To find which of 11 crystals that contain titanium has an elastic constant C33 of 299.7 GPa within 8.0 GPa, I calculated the elastic constant C33 for one candidate at a time with PET-OMat-S in UPET.

For each candidate, the volume per atom is known from earlier work. The table lists them.

| candidate | volume per atom (Å³) |
|---|---|
| TiAl2BiO6 (R3) | 10.618 |
| Ti2Al9W (P4/mmm) | 15.641 |
| HfTiMoN3 (P3m1) | 10.530 |
| TiTaW2 (P4mm) | 16.741 |
| Sr2TiMnO6 (P4/mmm) | 11.953 |
| Ti2Ta2Al5Ni (P4mm) | 15.597 |
| TiCoRuSi6 (I4mm) | 14.764 |
| YTi2Si2 (P-3m1) | 20.860 |
| TiCdBi2 (R-3m) | 26.510 |
| HfTi5O6 (P-6) | 10.873 |
| Ti4AlInC2 (P-6m2) | 14.612 |

What helps in picking candidates is that, for crystals that contain titanium, earlier results mostly pair a larger volume per atom with a lower elastic constant C33.

1. For HfTiMoN3, the first one tried, the elastic constant C33 is 356.9 GPa.
2. To bring the value down, the next candidate needs a larger volume per atom. That is Ti4AlInC2, with 14.612 Å³, which gives 263.4 GPa.
3. The linear estimate through the last two runs is a volume per atom near 13.027 Å³. The best match left is Sr2TiMnO6, with 11.953 Å³, giving 297.6 GPa.

So this crystal is the one, found after three runs.